### Adjusting thickness of a film with (11-20) faces to reach a specified ionisation energy in MgZn2P2 (P-3m1)

The aim is to find the thickness of a film with (11-20) faces at which MgZn2P2 (P-3m1) has an ionisation energy of 4.64 eV, within 0.02 eV. Each run is a PBEsol calculation in Quantum ESPRESSO. Runs are possible at 3.9, 5.9, 7.8 and 9.8 Å only.

A first calculation at 5.9 Å yields 4.92 eV.

Too high. To find the direction, a second run follows at 7.8 Å, giving 4.64 eV. This matches the target within tolerance. Two runs in total.